Search among 10 crystals that contain sulfur for a band gap of 1.6 eV within 0.1 eV, calculating one candidate at a time with HSE06@PBE in GPAW. Geometries come from an earlier relaxation with PBE.

Known mean atomic mass of the candidates:

| candidate | structure | mean atomic mass (u) |
|---|---|---|
| Cd6Te5S | Cm | 112.04 |
| PtSiS | P2_13 | 85.08 |
| Mg2Zn4Se5S | P3m1 | 61.42 |
| MgCdTeS | R3m | 74.09 |
| MgCd2Te2S | Imm2 | 89.40 |
| Mg2SeS | P-4m2 | 39.91 |
| Zn2SeS | F-43m | 60.45 |
| MgZn3S4 | Pmm2 | 43.59 |
| Pb6Te2SeS3 | P2/m | 139.46 |
| NbAlCd2S6 | R3 | 53.71 |

For crystals that contain sulfur, earlier results link a higher mean atomic mass mostly to a smaller band gap, which guides the next choice.

First candidate: Cd6Te5S, band gap 1.1 eV. That is too low, so the next candidate has a lower mean atomic mass: MgCd2Te2S, with 89.40 u. It gives 1.6 eV. 1.6 eV for MgCd2Te2S meets the target of 1.6 eV, after two runs.